## Solution: picking one of the crystals that contain cobalt with a set formation energy

Sought is a crystal among 13 crystals that contain cobalt whose formation energy lies within 0.070 eV/atom of 0.285 eV/atom. Calculations use PBE in GPAW, one candidate after another. For each candidate, earlier calculations provide the mean nearest-neighbour distance:

| candidate | mean nearest-neighbour distance (Å) |
|---|---|
| HfCo6Ge6 (P6/mmm) | 2.46 |
| CoNi2PtSi4 (Pm) | 2.32 |
| CoNiRu2 (P4/mmm) | 2.53 |
| LaCo2BO6 (R32) | 1.74 |
| CoNiSiGe (P4mm) | 2.44 |
| Sr2MnCoO5 (P4/mmm) | 2.07 |
| TiCo2 (cubic Laves) | 2.49 |
| CoPt2Si6 (P-3m1) | 2.39 |
| CoIrSi2 (P2_1) | 2.38 |
| MnFeCoPt (Amm2) | 2.53 |
| ZrTaCoSi2 (I-4m2) | 2.51 |
| CoIrGe2 (P2_1) | 2.38 |
| Co2NiIr (P3m1) | 2.50 |

Since earlier results for crystals that contain cobalt mostly pair a larger mean nearest-neighbour distance with a higher formation energy, this trend directs the search.

The search begins with CoNiSiGe, which gives −0.203 eV/atom. The result lies below the target, so CoNiRu2, whose mean nearest-neighbour distance is larger at 2.53 Å, is tried. It gives 0.296 eV/atom. This is the crystal that was looked for, so the search ends here.